## Cr2AlBi (P2_1): density against biaxial strain in the (001) plane

At which biaxial strain in the (001) plane does the density of Cr2AlBi (P2_1) reach 9.01 g/cm³, within 0.01 g/cm³? Calculations with LDA in VASP answer this. We can run at 0, +1, +2 and +3 %. No other settings are possible.

We start at 0 %. The result is 9.17 g/cm³.

So far the result is too high. Since stretching a crystal usually lowers its density, the next run uses +1 %. The result is 9.08 g/cm³.

A linear estimate from the last two runs points to about +1.8 %. We run at +2 %, the closest setting available. The result is 9.01 g/cm³.

The result lies within the tolerance. No further runs are needed.